**The share of Ba replaced by Sr required for a given lattice parameter a of Ba3Nb2O8 (R-3m)**

The lattice parameter a of Ba3Nb2O8 (R-3m) depends on the share of Ba replaced by Sr. The setting at which it reaches 5.98 Å, within 0.01 Å, is located here by calculations with r2SCAN in VASP. It should be understood that results can be obtained solely at 0, 33.3, 66.7 and 100 %.

The search begins at 100 %, where the value obtained is 5.93 Å. The first run used a setting at one end of the available range, and its result was too low. Only settings on one side therefore remain, and the next run uses 33.3 %, which gives 6.03 Å. On a linear estimate from the preceding two runs, the target should be met near 67 %. The next run is at 66.7 %, the nearest setting available, and gives 5.99 Å. This result agrees with the target of 5.98 Å within the tolerance, and the search ends after three runs.

The following table gives all runs in the order in which they were made.

| share replaced (%) | a (Å) |
|---|---|
| 100 | 5.93 |
| 33.3 | 6.03 |
| 66.7 | 5.99 |